This problem asks for the pressure that brings the Debye temperature of VB2 (P6/mmm) to 1123 K, within 2 K. Each run is a PET-OMAD-S calculation in UPET. Runs are possible at 0, 5, 10 and 15 GPa, and at no intermediate or other setting.

A first run is made at 0 GPa. It gives 1111 K.

The first run, at the extreme setting, gave a value that was too low, which leaves only one direction open. The run at 5 GPa comes next and yields 1123 K.

This is within the tolerance, and the search ends here.